CdO (rock salt): setting the lattice parameter a by share of O replaced by As

For CdO (rock salt), we search for the share of O replaced by As that gives a lattice parameter a of 4.860 Å, with a tolerance of 0.007 Å. The calculations use r2SCAN in VASP 6.6.1. The settings we are able to run are 0, 3.7, 6.25 and 12.5 %, and no others.

Our starting point is 6.25 %, with a result of 4.793 Å. Since the value is too low and one run gives no direction, we try 0 % next, which gives 4.724 Å.

The linear estimate from the last two runs is about 12.3 %. At 12.5 %, the nearest available setting, we get 4.859 Å. That falls within the tolerance, so the search is finished.

The following table gives each run mentioned so far, in the order in which it was made.

\begin{tabular}{lr}
\hline
share replaced (\%) & a (Å) \\
\hline
6.25 & 4.793 \\
0 & 4.724 \\
12.5 & 4.859 \\
\hline
\end{tabular}